# Finding the biaxial strain in the (0001) plane that gives InSe (P6_3/mmc) a chosen band gap

Which biaxial strain in the (0001) plane gives InSe (P6_3/mmc) a band gap of 0.73 eV, within 0.02 eV? To find out, we calculate the band gap with r2SCAN+D4 in the unnamed code at several settings. We can carry out runs at -0.8, 0, +0.8 and +1.6 % and at no other settings.

Our first calculation is made at 0 %. It gives 0.88 eV. Too high, then. One point says nothing about direction, so we add a run at +0.8 % and obtain 0.73 eV. This is within the tolerance, and the search ends here after two runs.